**Screening crystals of four elements for a target bulk modulus**

Here we search among crystals. There are 8 crystals of four elements to choose from. We want a bulk modulus of 151.5 GPa (within 6.0 GPa). Each calculation uses UPET with PET-OMat-S and covers one candidate.

Before we start, here is the volume per atom of each candidate, taken from earlier calculations.

| candidate | volume per atom (Å³) |
|---|---|
| TiTa2NbO8 (C2/m) | 11.9 |
| GaCuW2O8 (P2) | 11.2 |
| Ge4SnSe3S2 (R-3m) | 22.6 |
| Ti4Ni4Si3Ge (Pm) | 13.4 |
| Li4SiGeS6 (P1) | 20.3 |
| Al7Sb2As2P3 (R3m) | 24.1 |
| Ti2W2CN (I-4m2) | 12.7 |
| CuAgSnBi (P3m1) | 23.2 |

We can use a trend seen in crystals of four elements. Those with a larger volume per atom mostly have a lower bulk modulus.

First up: Al7Sb2As2P3. We get a bulk modulus of 64.2 GPa.

With the result below the target, the search moved to Li4SiGeS6, whose volume per atom is smaller at 20.3 Å³, and obtained 33.9 GPa.

The result for Li4SiGeS6 moved away from the target. This goes against the rule of thumb. So the volume per atom is not all that counts. We carry on. Since the value is too low, a crystal with a smaller volume per atom is chosen next. This is GaCuW2O8, with 11.2 Å³, and it gives 150.1 GPa.

This crystal meets the target, 151.5 GPa, and we stop after three runs.